Which of 13 crystals of two elements had a volume per atom of 15.28 Å³, within 0.60 Å³? The volume per atom was calculated for one candidate at a time with WC in Quantum ESPRESSO.

The table gives the mean atomic mass of each candidate, known in advance.

| candidate | structure | mean atomic mass (u) |
|---|---|---|
| IrSi | CsCl type | 110 |
| PtTe2 | CdI2 type | 150 |
| AlN | wurtzite | 20 |
| AlN | rock salt | 20 |
| Ga2Pt | antifluorite | 112 |
| LaGa2 | P6/mmm | 93 |
| Cs2O | R-3m | 94 |
| GaN | rock salt | 42 |
| SrGa2 | P6/mmm | 76 |
| YN | rock salt | 51 |
| FeN | zinc blende | 35 |
| WSi2 | P6/mmm | 80 |
| SiO2 | P3_121 | 20 |

Among crystals of two elements, a higher mean atomic mass had mostly gone together with a larger volume per atom in earlier results. The search made use of this.

The search began with FeN, which gave 9.14 Å³. The result fell short, so a crystal with a higher mean atomic mass came next. SrGa2, at 76 u, gave 25.10 Å³. Joining the last two results with a straight line suggested a mean atomic mass near 51 u. YN, at 51 u, was the nearest remaining choice and gave 14.37 Å³. The search ended without a match. Judging by the results so far and the rule that had guided the search, the crystal we wanted should have had a mean atomic mass between 51 u and 76 u, yet none of the untried candidates fell in that range. The closest result, after three runs, was that of YN, at 14.37 Å³.